The mean nearest-neighbour distance of WO3 (ReO3 type) should come to 1.894 Å, within 0.001 Å. I searched for the biaxial strain in the (110) plane that does this, using PBEsol in VASP. We can only run it at -1, 0, +1 and +2 %.

I started at 0 %. That gave 1.904 Å. We are too high at this point. It is known that stretching a crystal usually moves its atoms apart. That points to −1 %, which gives 1.894 Å. This lies within the tolerance of the target. The search took two runs.